Of 13 crystals of space group P4/mmm, which reaches a maximum zone-centre phonon frequency without LO shift of 303 cm⁻¹, within 20 cm⁻¹? Calculations with PBE in VASP 6.6.1 answer this, one candidate at a time.

Values of the bulk modulus, taken from earlier calculations, are listed for all candidates.

| candidate | bulk modulus (GPa) |
|---|---|
| K2IBr | 13.82 |
| NaCuBr2 | 31.90 |
| LiPSe2 | 62.67 |
| CsRbCl2 | 15.51 |
| CoNiSi4 | 165.51 |
| Al2CuRh | 151.58 |
| LiAgO | 77.26 |
| NaCuI2 | 25.84 |
| CsKF2 | 24.07 |
| TiAl | 113.57 |
| LiAgCl2 | 37.47 |
| Ca6BiPCl6 | 34.37 |
| HfNbC2 | 270.48 |

The choice is guided by earlier results for crystals of space group P4/mmm: a higher bulk modulus usually comes with a higher maximum zone-centre phonon frequency without LO shift. Al2CuRh is calculated first and gives 353 cm⁻¹. This is too high, so the next candidate has a lower bulk modulus: TiAl, with 113.57 GPa. It gives 301 cm⁻¹. This is within the tolerance, and the search stops at this crystal after two runs.